### Searching crystals of space group P6/mmm for a given density

The aim is a crystal with a density of 4.25 g/cm³, within 0.50 g/cm³, chosen from 9 crystals of space group P6/mmm. Candidates are calculated one by one with r2SCAN+SOC in the unnamed code. Each candidate comes with a known mean atomic mass, given in this table.

```json
[
  {"candidate": "YIr5", "mean atomic mass (u)": 175},
  {"candidate": "CaMg2", "mean atomic mass (u)": 30},
  {"candidate": "In2Ni3Sb", "mean atomic mass (u)": 88},
  {"candidate": "LaIr5", "mean atomic mass (u)": 183},
  {"candidate": "LaTiAl4", "mean atomic mass (u)": 49},
  {"candidate": "In2Ni3Sn", "mean atomic mass (u)": 87},
  {"candidate": "CaCd2", "mean atomic mass (u)": 88},
  {"candidate": "LaGa2", "mean atomic mass (u)": 93},
  {"candidate": "CeIr5", "mean atomic mass (u)": 184}
]
```

Earlier results for crystals of space group P6/mmm show that those with a higher mean atomic mass mostly have a higher density. I use this to guide my choice.

Starting with YIr5, I get 16.88 g/cm³. The result is too high. The next candidate should have a lower mean atomic mass, so I take LaTiAl4, with 49 u, and obtain 4.05 g/cm³. That meets the target 4.25 g/cm³ within the tolerance, so the search ends with this crystal.